# Search over strain along [110] under uniaxial stress for a given mean nearest-neighbour distance of PbTiO3 (P4mm)

This search determines the strain along [110] under uniaxial stress that gives PbTiO3 (P4mm) a mean nearest-neighbour distance of 1.997 Å within 0.001 Å. Each run is a PET-OMat-S+D3(BJ) calculation in UPET. Only the following settings can be computed: -1.6, -0.8, 0, +0.8 and +1.6 %.

The search begins at 0 %, which gives 2.008 Å.

The value so far is too high. Since stretching a crystal usually moves its atoms apart, the next setting is -1.6 %, which gives 1.997 Å.

The result lies close enough to the target of 1.997 Å, so no further run is needed.